**Finding the biaxial strain in the (010) plane that gives WMo3Te8 (Imm2) the wanted minimum direct gap**

The aim is to locate the biaxial strain in the (010) plane for which WMo3Te8 (Imm2) has a minimum direct gap of 0.910 eV, accurate to 0.008 eV, and VASP 6.6.1 calculations at the MS2 level serve this purpose. Before these calculations, all structures were relaxed using r2SCAN+rVV10. Because runs can be performed only at -0.75, 0, +0.75 and +1.5 %, the discussion that follows is confined to these settings.

Starting at +1.5 %, one obtains 0.856 eV. A value that is too low at the very end of the range leaves only the settings on one side to be tried, and the search accordingly moved to 0 %, where the result was 0.972 eV. Linear estimation from the two most recent results places the target near +0.80 %. The closest setting on offer is +0.75 %, where the result is 0.912 eV. Since this meets the target of 0.910 eV within the tolerance, the search ended here, having required three runs in all.